### Share of Se replaced by Te as a handle on the lattice parameter b of Pb5Se3S2 (Fmmm)

Which share of Se replaced by Te gives Pb5Se3S2 (Fmmm) a lattice parameter b of 6.1937 Å, within 0.0100 Å? Calculations with PBEsol in VASP will tell us. Here the choice is fixed in advance: a run is possible at 0, 16.7, 50, 83.3 and 100 % and at no other setting.

Our first run is at 0 %, and it returns 6.0687 Å. Because the first run used an extreme setting and undershot, every remaining candidate lies on the same side. Next up is 16.7 %, and it comes out at 6.1125 Å.

Put a straight line through the last two results and it crosses the target around 48 %. The closest setting on offer is 50 %, which gives 6.1947 Å. Here the result is inside the tolerance, and the search is done after three runs.

Now lining up the runs in the order they were made gives the following table.

| share replaced (%) | b (Å) |
|---|---|
| 0 | 6.0687 |
| 16.7 | 6.1125 |
| 50 | 6.1947 |